The target was a density of 4.44 g/cm³, within 0.01 g/cm³, for CsSnI2Br (P4/mmm), to be reached by choosing the biaxial strain in the (001) plane. The calculations were done with PET-OMAD-S in UPET. Runs were possible only at -1.5, -0.75, 0, +0.75 and +1.5 %.

At 0 %, the first result was 4.50 g/cm³.
At this point the result was too high. It is known that stretching a crystal usually lowers its density, so the search moved to +1.5 %. This gave 4.38 g/cm³.
A straight line through the last two runs reached the target at about +0.75 %. The nearest available setting was +0.75 %, which gave 4.44 g/cm³.
That value was close enough to 4.44 g/cm³, and the search stopped there, having taken three runs.

The table below gives the full list of runs described above, ordered as they were made.

| strain (%) | density (g/cm³) |
|---|---|
| 0 | 4.50 |
| 1.5 | 4.38 |
| 0.75 | 4.44 |